For Sn2SeS3 (single layer), the minimum direct gap is to be brought to 1.31 eV, within 0.01 eV, by choosing the biaxial strain in its plane. Calculations with PBE in the unnamed code at different settings settle the question. Calculations are available only at 0, +0.75, +1.5 and +3 %, so the answer has to be chosen from among these settings.

A first calculation at 0 % yields 1.25 eV. We started at one end of the available settings, and the value there is too low. Only the settings on the opposite side can help, so the next run uses +0.75 % and yields 1.28 eV.

A linear estimate based on the last two runs gives about +1.50 %. The nearest possible setting, +1.5 %, yields 1.30 eV. That is close enough to the target, and the search is complete after three runs.